# Selecting among crystals of space group R-3 by band gap

Among 11 crystals of space group R-3, one with a band gap of 5.31 eV, within 0.30 eV, is sought. Calculations use HSE06 in the unnamed plane-wave code, one candidate per run. The table gives the known mean atomic mass of every candidate.

```
candidate  mean atomic mass (u)
ZnSiO3                    28.29
PdSnCl6                   54.73
TeSeO6                    37.82
MgHfO3                    50.16
La2AlInO6                 51.56
PdPt3Se8                 110.29
SnPb3O6                   83.63
CuAg5Sn6                 109.60
MgHfF6                    39.60
CaLa2MnO6                 46.88
Ba2SrRuS6                 65.57
```

The choice is guided by earlier results for crystals of space group R-3: where the mean atomic mass is higher, the band gap is mostly smaller.

1. The first candidate is CuAg5Sn6, with a band gap of 0.00 eV.
2. Ba2SrRuS6 follows, chosen for its lower mean atomic mass of 65.57 u. Result: 0.00 eV.
3. The value is too low. ZnSiO3, whose mean atomic mass is lower at 28.29 u, gives 5.93 eV.
4. Linear estimate: mean atomic mass near 32.19 u. The nearest remaining candidate, TeSeO6 at 37.82 u, gives 2.73 eV.

The results and the guiding rule place the required mean atomic mass between 28.29 u and 37.82 u, for a target of 5.31 eV. No remaining candidate has a mean atomic mass in that range, so the search ends here. The nearest value obtained was 5.93 eV, for ZnSiO3.